### Tuning the volume per atom of Zn3CdHgS5 (R3m) through the biaxial strain in the (11-20) plane

My goal was a volume per atom of 22.43 Å³ for Zn3CdHgS5 (R3m), within 0.03 Å³, by adjusting the biaxial strain in the (11-20) plane. I did the calculations in SevenNet at the SevenNet-0 level. Any run I do has to be at one of -2.25, -1.5, -0.75 and 0 %, as no other settings are possible.

The first calculation was at 0 %. It came out at 22.66 Å³. The value so far was too high. Since stretching a crystal usually gives it more volume, I knew which side to go to, and the next run at -1.5 % gave 22.33 Å³. A linear estimate from the two latest runs gives about -1.05 %. The nearest available setting is -0.75 %, and there the result was 22.49 Å³. I ended without a setting that works. -1.5 % and -0.75 % are adjacent settings whose results bracket 22.43 Å³, yet both miss the tolerance. -0.75 % comes closest at 22.49 Å³, and interpolating linearly puts the target near -1.03 %.